To find the strain along [0001] under uniaxial stress that brings the band gap of AlAgS2 (P3m1) to 1.556 eV (within 0.010 eV), I ran a series of PBE calculations in VASP. My runs are limited to -0.75, 0, +0.75 and +1.5 %, with nothing in between.

At 0 % the first calculation gives 1.717 eV. The value is above the target, and with a single point I can't tell the direction, so I tried +0.75 % next, which gives 1.643 eV. From a linear estimate on the last two runs, the target should be at about +1.63 %. I went with +1.5 %, the nearest option, and it gives 1.559 eV. That falls inside the tolerance, and the search took three runs in total.